Finding the pressure that gives K3IO (Pm-3m) a chosen density

At what pressure does the density of K3IO (Pm-3m) come to 3.22 g/cm³, within 0.03 g/cm³? To answer this, we carried out PBEsol calculations with VASP. Only the settings 0, 2, 4 and 6 GPa are accessible in these calculations.

We started at 0 GPa, which gives 2.95 g/cm³. Our value is too low. We know that pressure raises the density, so the next setting to try is 2 GPa, and it yields 3.20 g/cm³. This value is close enough to the target of 3.22 g/cm³, and no further runs are needed.